# A target electron affinity among films with (11-20) faces

So here's the problem: of 9 films with (11-20) faces, which one has an electron affinity of 3.7 eV, to within 0.1 eV? We'll compute the electron affinity one candidate at a time, with r2SCAN+D3(BJ)-ATM in the unnamed plane-wave code. We took the structures as relaxed with PBE and then ran the calculations on them.

From earlier calculations, we already know the band gap of each candidate:

| candidate | crystal structure | film | band gap (eV) |
|---|---|---|---|
| AlIn4Sb3N2(11-20) | R3m | 4.1 Å | 1.352 |
| Zn2Hg3Te3Se2(11-20) | R3m | 8.9 Å | 1.173 |
| CsKPtBr3Cl3(11-20) | R3m | 3.7 Å | 2.305 |
| AlInAs2(11-20) | R3m | 6.3 Å | 0.724 |
| ZnHg2SeS2(11-20) | P3m1 | 4.2 Å | 1.831 |
| Al2Ga3AsP4(11-20) | R3m | 5.9 Å | 0.745 |
| MgZn3Se2S2(11-20) | P3m1 | 6.0 Å | 2.902 |
| Ga5As4P(11-20) | R3m | 4.0 Å | 1.897 |
| Ge3Sn(11-20) | R3m | 4.2 Å, H-capped | 1.824 |

The choice is guided by earlier results for films with (11-20) faces, in which a larger band gap mostly came with a smaller electron affinity.

Let's begin with Zn2Hg3Te3Se2(11-20). Its electron affinity is 4.3 eV.

Too high. We go to a larger band gap and take Ga5As4P(11-20), whose band gap is 1.897 eV. That gives 3.7 eV.

That meets the target of 3.7 eV within the tolerance, so this crystal is the answer. The search took two runs.